Target: an interlayer binding energy of 0.3446 J/m², within 0.0200 J/m². Candidates: 11 sheets that contain tellurium. Method: PBE+D3(BJ) in VASP, one candidate at a time.

Earlier calculations provide the layer spacing for all candidates, as listed here.

```
candidate                           form  layer spacing (Å)
Sb2TeSeS            parallel, Te over Sb             9.7793
SiTe2      parallel, Te over a deeper Te             6.5959
Al2TeSe          turned 180°, Se over Te             8.9877
TiTe2               parallel, Te over Te             7.2896
BiSbTe2Se        turned 180°, Te over Sb            10.0515
PtTeSe              parallel, Te over Te             5.0034
InSbTeSe2        turned 180°, Te over Se            10.3610
Pt2TeS            turned 180°, S over Pt             6.5941
HfTe2      parallel, Te over a deeper Te             6.6169
ScSbTe3             parallel, Te over Sb            10.2314
Sb2Te2Se            parallel, Se over Sb            10.1600
```

The choice follows a trend seen in earlier results for sheets that contain tellurium. When the layer spacing is larger, the interlayer binding energy is mostly lower.

1. First candidate: InSbTeSe2. Result: 0.2542 J/m².
2. This falls short. The next candidate, Sb2TeSeS, has a smaller layer spacing of 9.7793 Å. Its result is 0.3548 J/m².

This crystal meets the target of 0.3446 J/m². The search ends here.